We seek, among 11 crystals that contain copper, one with a mean nearest-neighbour distance of 2.750 Å (tolerance 0.060 Å). Candidates are calculated one by one with r2SCAN+D3(BJ) in VASP 6.6.1.

The candidates are listed below with their mean atomic mass, which is known beforehand.

| candidate | structure | mean atomic mass (u) |
|---|---|---|
| CuO2 | I4_1/amd | 31.85 |
| BaCuTeF | P4/nmm | 86.87 |
| BeCu3Te4 | P-43m | 88.76 |
| CuSn3O4 | P4mm | 60.46 |
| CuF | I4/mmm | 41.27 |
| CuAg2Sn | Pm | 99.50 |
| Cu2WS4 | I-42m | 62.74 |
| CuO2 | Cmcm | 31.85 |
| Mg3Cu2Cl2O4 | I4/mmm | 30.45 |
| CuPbH12N2O6 | P-1 | 18.49 |
| CuSiH12N2O6 | P-1 | 10.35 |

Among crystals that contain copper, a higher mean atomic mass has mostly gone with a larger mean nearest-neighbour distance in earlier results, and we use this to choose. We begin with Mg3Cu2Cl2O4, which gives 2.129 Å. Below target, so the next candidate has a higher mean atomic mass. This is Cu2WS4, at 62.74 u, giving 2.251 Å. Too low. We therefore take BaCuTeF, whose mean atomic mass is higher (86.87 u), and obtain 2.653 Å. A linear estimate from the last two results gives a mean atomic mass of roughly 92.69 u. The closest remaining candidate is BeCu3Te4, at 88.76 u, which gives 2.447 Å. BeCu3Te4 does not follow the rule of thumb: its result lies further from the target. Other factors besides the mean atomic mass matter, and we continue. Since the value falls short of the target, we choose a higher mean atomic mass: CuAg2Sn (99.50 u), which gives 2.771 Å. This is the crystal we were looking for, so the search ends here.